At which strain along [11-20] under uniaxial stress does the minimum direct gap of WMoS4 (P-6m2) reach 1.59 eV, within 0.01 eV? Calculations with PBE+D3(BJ) in GPAW answer this. We can compute the crystal only at -2.4, -1.2, 0, +1.2 and +2.4 %.

The search opens at 0 % with a result of 1.53 eV. Too low. To find the direction, we add a run at -2.4 % and obtain 1.66 eV. A linear estimate places the target around -1.1 %. We take the nearest setting, -1.2 %, and obtain 1.59 eV. At -1.2 %, the result of 1.59 eV lies within the tolerance, and the search ends after three runs.